A search is made among 13 films with (110) faces for an electron affinity of 4.510 eV, within 0.050 eV. One candidate at a time is calculated, with MS2 in VASP. A separate PBEsol relaxation preceded these calculations. Earlier calculations give the following values of band gap for the candidates.

| candidate | crystal structure | film | band gap (eV) |
|---|---|---|---|
| SiS2(110) | I-42d | 13.3 Å | 2.77 |
| CuCl(110) | – | 9 Å, Cl at the surface | 1.28 |
| Cu5Cl3F2(110) | – | 9 Å, F at the surface | 0.74 |
| BN(110) | zinc blende | 5.1 Å | 3.05 |
| Cu5I2Cl3(110) | – | 9 Å, I at the surface | 0.98 |
| RuS2(110) | Pa-3 | 7.9 Å | 0.36 |
| AlAs(110) | zinc blende | 6.0 Å | 0.49 |
| BC2N(110) | P222_1 | 12.8 Å | 0.64 |
| Cd3Te2Se(110) | – | 14 Å, Se at the surface | 1.29 |
| CdTe(110) | – | 14 Å, Te at the surface | 1.52 |
| SiGe(110) | zinc blende | 17.7 Å, H-capped | 1.21 |
| Cu5Br2Cl3(110) | – | 9 Å, Br at the surface | 1.25 |
| CdGeAs2(110) | I-42d | 8.4 Å | 0.69 |

Previous results for films with (110) faces indicate that a larger band gap mostly comes with a smaller electron affinity. Candidates were chosen with this in mind. A first calculation, for SiGe(110), gives 3.526 eV. Since the last value falls short of the target, a candidate with a smaller band gap is chosen. RuS2(110) (0.36 eV) gives 4.506 eV. This crystal meets the target. The search was completed in two runs.